## HfSnO4 (P-4m2): band gap controlled by pressure

For HfSnO4 (P-4m2), the pressure is sought at which the band gap comes to 2.258 eV (within 0.020 eV). The runs use PBE in GPAW 26.7.0. Before these calculations, each structure was relaxed with PBEsol. The accessible settings are limited to 0, 5, 10, 15 and 20 GPa.

At 0 GPa the first run gives 1.970 eV. An extreme setting was tried first, and its value is too low. The search therefore moves to the remaining side, starting with 5 GPa, which yields 2.078 eV. A straight line through the last two runs reaches the target at about 13.3 GPa. The nearest available setting is 15 GPa, which gives 2.255 eV. The target 2.258 eV is met within the tolerance, and the search ends.

Every run made so far is collected below, earliest first.

| pressure (GPa) | band gap (eV) |
|---|---|
| 0 | 1.970 |
| 5 | 2.078 |
| 15 | 2.255 |